Among 9 crystals that contain oxygen, we search for one with an effective electron mass of 0.256 mₑ within 0.020 mₑ. Candidates are computed one by one using PBEsol in SIESTA 5.4.2. As a starting point, the table below gives the band gap of each candidate from earlier calculations.

```
candidate,band gap (eV)
Hf2SiSnO8 (Imm2),2.3
Sr2ZrHfO6 (I4/m),3.8
Sr2ZrSnO6 (P4/m),3.0
LaLuO3 (Pnma),4.2
Ca2LaTaO6 (C2/m),3.3
MgZn2Be2O5 (Cm),2.4
AlInO3 (Cm),1.5
Sr2CaO3 (P-3m1),3.2
MgZn2GeO4 (Ima2),1.0
```

Guided by earlier results for crystals that contain oxygen, in which a larger band gap mostly accompanies a larger effective electron mass, the search picks candidates accordingly. The calculation for Sr2ZrSnO6 comes first and returns 0.428 mₑ. Since the value is too high, MgZn2Be2O5 is tried next, having a smaller band gap of 2.4 eV. It yields 0.340 mₑ. A straight line through the last two results puts the target at a band gap of about 1.8 eV. Closest among those left is AlInO3 (1.5 eV), which gives 0.245 mₑ. This identifies the crystal sought, which concludes the search.